This entry records the search for a crystal, among 10 films that contain germanium, with a work function of 4.9 eV, within 0.1 eV. The work function is calculated with PBE in GPAW 26.7.0, one candidate at a time. The table below shows the mean nearest-neighbour distance of each candidate, as obtained in earlier calculations.

| candidate | crystal structure | film | mean nearest-neighbour distance (Å) |
|---|---|---|---|
| Rh2SiGe(100) | Pmn2_1 | 9.6 Å | 2.411 |
| MoGe2(010) | Pnma | 6.9 Å | 2.575 |
| CoAuGe2(100) | Pmn2_1 | 7.3 Å | 2.388 |
| BaScSiGe(010) | Amm2 | 6.4 Å | 2.737 |
| FeGe(001) | P2_13 | 7.0 Å | 2.393 |
| Si3Ge2C(100) | Imm2 | 5.5 Å | 2.069 |
| HfTiSi2Ge2(100) | C2 | 8.8 Å | 2.607 |
| W2Si3Ge(010) | Amm2 | 4.6 Å | 2.571 |
| Si2Ge3Pb(11-20) | P3m1 | 4.1 Å | 2.467 |
| Nb2GeSe(100) | Imm2 | 5.2 Å | 2.571 |

The search is guided by earlier results for films that contain germanium: in these, a larger mean nearest-neighbour distance is mostly accompanied by a smaller work function. The search begins with FeGe(001), for which the calculated work function is 4.4 eV. With the value too low, Si3Ge2C(100) is chosen next for its smaller mean nearest-neighbour distance of 2.069 Å. The calculation returns 4.9 eV. The deviation from the target is within the tolerance, which identifies this crystal as the one sought.